Runs in GPAW 26.7.0 with PBE are used to find the biaxial strain in the (0001) plane at which the band gap of WSeS (P-3m1) comes to 0.67 eV, to within 0.02 eV. Relaxation of the structures was done first, with PBE+D3(BJ). The available settings are -1.5, 0, +1.5 and +3 %, and no others.

The search begins at 0 %, which gives 0.71 eV. That is too high, and one run does not show which way to go. A second run at +1.5 % gives 0.70 eV. Still short of the target, so the search continues in the same direction to +3 %, giving 0.62 eV. Closest result: +1.5 %, at 0.70 eV. It is still outside the tolerance. The target of 0.67 eV falls between the results for the neighbouring settings +1.5 % and +3 %, and a straight line between them reaches it at about +2.1 %. No setting fits.